Which of 10 crystals that contain hafnium has a mean nearest-neighbour distance of 1.94 Å, within 0.02 Å? To answer this, we calculated the mean nearest-neighbour distance of the candidates one at a time, with PBE in VASP 6.6.1.

The following table lists the candidates together with their mean atomic mass, known in advance.

```json
[
  {"candidate": "HfV2Si3C6 (P31m)", "mean atomic mass (u)": 36.39},
  {"candidate": "Hf2VC3 (P-3m1)", "mean atomic mass (u)": 73.99},
  {"candidate": "HfAu2 (I4/mmm)", "mean atomic mass (u)": 190.81},
  {"candidate": "HfSiN2 (P-6m2)", "mean atomic mass (u)": 58.65},
  {"candidate": "Ba2HfPbO6 (P4/mmm)", "mean atomic mass (u)": 75.63},
  {"candidate": "ZrHfTiGeO8 (Pmmm)", "mean atomic mass (u)": 43.18},
  {"candidate": "BaSr2Hf3O9 (P-3m1)", "mean atomic mass (u)": 66.14},
  {"candidate": "Hf4P3C (Pmmm)", "mean atomic mass (u)": 102.36},
  {"candidate": "BaSrHfPbO6 (Pmm2)", "mean atomic mass (u)": 70.66},
  {"candidate": "NaLaHf2O6 (Amm2)", "mean atomic mass (u)": 61.49}
]
```

Since earlier work on crystals that contain hafnium found that a higher mean atomic mass usually accompanies a larger mean nearest-neighbour distance, the candidates were chosen with this in mind.

1. The first candidate was BaSrHfPbO6, whose mean nearest-neighbour distance came out as 2.24 Å.
2. Since the value lay above the target, the next candidate was ZrHfTiGeO8, which has a lower mean atomic mass of 43.18 u, and its calculation returned 1.98 Å.
3. From a linear estimate based on the last two results we expected the target near a mean atomic mass of 38.95 u, so we took HfV2Si3C6, the closest remaining candidate at 36.39 u, and obtained 1.93 Å.

The search therefore stopped with this crystal as the one being looked for.